### On the choice of biaxial strain in the (0001) plane that gives MgZn2O3 (P3m1) a desired minimum optical phonon frequency

The question here is at which biaxial strain in the (0001) plane the minimum optical phonon frequency of MgZn2O3 (P3m1) reaches 48.6 cm⁻¹, within 0.4 cm⁻¹, and calculations with CHGNet 0.3.0 in the chgnet package are used to answer it. The search is confined to the settings -3, -2, -1 and 0 %, since these are the only ones at which a run can be made.

Starting at -2 %, one obtains 47.0 cm⁻¹. As the result is too low and one run is not enough to tell the direction, we try 0 % next, which gives 53.4 cm⁻¹. With the target bracketed by the runs at -2 % and 0 %, the next setting is -1 %, lying between them. It yields 48.3 cm⁻¹. The result falls within the tolerance of the target, and the search is complete after three runs. An interpolation between the runs places the point of exactly 48.6 cm⁻¹ at about -0.94 %.